### Search among films that contain zirconium for a given ionisation energy

Goal: among 8 films that contain zirconium, find one with an ionisation energy of 6.58 eV within 0.10 eV. The ionisation energy is computed with PBE in VASP for one candidate after another. Structural relaxation was done separately, with PBEsol, before the calculations reported here. From earlier calculations I already have the band gap of every candidate. They are listed here.

```
candidate	crystal structure	film	band gap (eV)
ZrGeO4(001)	I4_1/a	13.2 Å	4.0
ZrHfSe4(100)	I-4m2	10.5 Å	0.5
ZrHfSe2O2(010)	–	7 Å, Se at the surface	0.2
ZrGeTe4(110)	Cmc2_1	11.5 Å	0.5
Zr2SO3(100)	–	10 Å, S at the surface	1.4
Zr4As4C(100)	I4/mmm	9.3 Å	0.3
ZrTiO4(001)	I4_1/a	5.2 Å	3.2
ZrHfS4(010)	P2_1/m	5.6 Å	0.7
```

I picked the candidate using earlier results for films that contain zirconium, where the ionisation energy is mostly higher when the band gap is larger.

I began with ZrHfSe4(100). Its ionisation energy comes out as 5.74 eV. That is too low, so the next candidate should have a larger band gap. I chose Zr2SO3(100), whose band gap is 1.4 eV. It gives 6.57 eV. That is within tolerance of the target, so this is the crystal the search was for.